Which of these 11 crystals of space group P6_3mc has a minimum optical phonon frequency of 22 cm⁻¹, within 3 cm⁻¹? Each candidate is calculated in turn, with PET-OMAD-S+D3(BJ) in UPET 0.3.1. We start from known values. Earlier calculations give the following volume per atom for the candidates:

| candidate | volume per atom (Å³) |
|---|---|
| SiSnC2 | 12.8 |
| SrNiO3 | 11.4 |
| SiC | 10.2 |
| Zn3TeSe2 | 23.4 |
| HfSiC2 | 12.8 |
| NaCdP | 23.6 |
| TiSiC2 | 11.4 |
| MgZnSe2 | 23.4 |
| Al2SeS | 21.9 |
| Mg3TeSe2 | 27.4 |
| MoTeSe | 20.6 |

The choice rests on earlier results for crystals of space group P6_3mc. In these, the minimum optical phonon frequency mostly falls as the volume per atom rises.

The search begins with SiSnC2, whose minimum optical phonon frequency is 76 cm⁻¹.

Since the result is too high, the next candidate has a larger volume per atom. This is MoTeSe, with 20.6 Å³. Its result: 38 cm⁻¹.

From the last two results, a straight line gives a volume per atom of about 23.9 Å³. The candidate NaCdP, at 23.6 Å³, is nearest. It gives 28 cm⁻¹.

The result is above the target. So the next pick is Mg3TeSe2, with a larger volume per atom of 27.4 Å³. It gives 22 cm⁻¹.

This is the crystal that was sought.